For Sr2Pd3PtAs4 (Cm), the biaxial strain in the (001) plane is to be found at which the strain normal to the plane equals −2.03 % within 0.20 %. To this end, a series of calculations is performed in VASP 6.6.1 with PBE. Runs were possible at -2.4, -1.2, +1.2 and +2.4 % only, and the discussion below is confined to these settings.

At −2.4 %, the initial calculation yields a value of 2.46 %. At +1.2 %, the calculation gives −0.98 %. This setting was selected because the preceding value was too high and because a crystal that is stretched in a plane usually gets thinner across it. Drawing a straight line through the two most recent results, the target would be met at approximately +2.3 %. The calculation is therefore made at +2.4 %, the nearest available setting, and gives −1.90 %. The result agrees with the target of −2.03 % to within the tolerance, so no further runs are required.